### Finding a crystal with a given shear modulus among crystals that contain molybdenum

Which of 9 crystals that contain molybdenum has a shear modulus of 39.2 GPa, within 3.0 GPa? We calculate the shear modulus with MACE-MPA-0 in MACE, one candidate at a time.

For each candidate, the volume per atom is available from earlier calculations:

| candidate | structure | volume per atom (Å³) |
|---|---|---|
| NbMoN2 | P321 | 11.13 |
| MoSn2 | P6_222 | 19.64 |
| HfTiMoN3 | I4mm | 10.72 |
| Ti2Mo2Si5Ge3 | Amm2 | 14.24 |
| TiNi2Pt2Mo | Cm | 14.00 |
| NbMoB4 | Pmmm | 9.10 |
| AlMo4Se8 | F-43m | 20.83 |
| Al2CoMo | P4/mmm | 13.29 |
| CrMo3 | Fm-3m | 14.68 |

The choice is guided by earlier results for crystals that contain molybdenum, in which a larger volume per atom mostly goes with a lower shear modulus. The first candidate is CrMo3, and its shear modulus comes out as 107.9 GPa. The result lies above the target, so we pick AlMo4Se8, whose volume per atom of 20.83 Å³ is larger. Its result is 36.4 GPa. This matches the target of 39.2 GPa within the tolerance, so this crystal is the one we were looking for, found after two runs.